Volume per atom of TaVF (Cm) as a function of biaxial strain in the (001) plane

The question addressed is at which biaxial strain in the (001) plane the volume per atom of TaVF (Cm) comes to 13.573 Å³, within 0.030 Å³. It is answered with PET-OMAD-S calculations in UPET. Runs are restricted to 0, +1, +2 and +3 %.

A first run is made at 0 % and gives 13.408 Å³.

The value obtained so far is too low. Since stretching a crystal usually gives it more volume, +2 % was run next, and 13.743 Å³ was obtained.

The last two runs, joined by a straight line, point to about +1.0 %. The nearest setting that can be used is +1 %, where 13.581 Å³ is found.

The target of 13.573 Å³ is thereby met within the tolerance. No further runs are needed.